Calculations with PBE in CP2K, carried out for one candidate at a time, are used to find which of 13 crystals of three elements has a volume per atom of 19.9 Å³ within 0.6 Å³.

For each candidate, the mean atomic mass is available in advance:

```
candidate         structure  mean atomic mass (u)
YGa3N4                Pm-3m                 44.26
CaHfS3                  R32                 62.95
BaPtAs                P2_13                135.78
TaNbBi2                Imm2                172.95
Zr2AlSb              Pmn2_1                 82.80
W2SeO9                 Cmmm                 49.22
AlCu2Ag                P2/m                 65.49
TiZnO3     cubic perovskite                 32.25
V6PN2                  P312                 40.52
Al4Sb3As                R3m                 68.52
SiGe2Pb               F-43m                 95.14
SiGeO4               I4_1md                 27.45
HfCoSb         half-Heusler                119.73
```

Among crystals of three elements, a higher mean atomic mass has in earlier results mostly gone together with a larger volume per atom, and the selection follows this relation.

The search begins with CaHfS3, whose volume per atom comes out as 23.7 Å³. The value lies above the target. The search therefore moves to V6PN2, with a lower mean atomic mass of 40.52 u, and obtains 11.9 Å³. Following a straight line through the two most recent results leads to a mean atomic mass near 55.73 u. The next candidate is therefore W2SeO9, at 49.22 u, giving 14.6 Å³. The search ended without a match. The results so far and the rule that guided the search place the wanted crystal at a mean atomic mass between 49.22 u and 62.95 u, but none of the untried candidates lies in that range. The closest result was that of CaHfS3, at 23.7 Å³.